At which biaxial strain in the (0001) plane does the strain normal to the plane of Ru2BiAsO6 (R3) reach -0.823 %, within 0.090 %? Calculations with PBEsol in VASP answer this. Runs are available only at -1, -0.5, +0.5 and +1 %.

The search starts at +0.5 %, which gives -0.607 %. So far the value was too high. The next setting, +1 %, lies on the side indicated by the fact that a crystal that is stretched in a plane usually gets thinner across it. Its result was -1.059 %. The target of -0.823 % falls between the results of the neighbouring settings +0.5 % and +1 %. No setting lies between them, and neither result is within the tolerance. +0.5 % gives the closest value, -0.607 %. Linear interpolation estimates the crossing at about +0.74 %.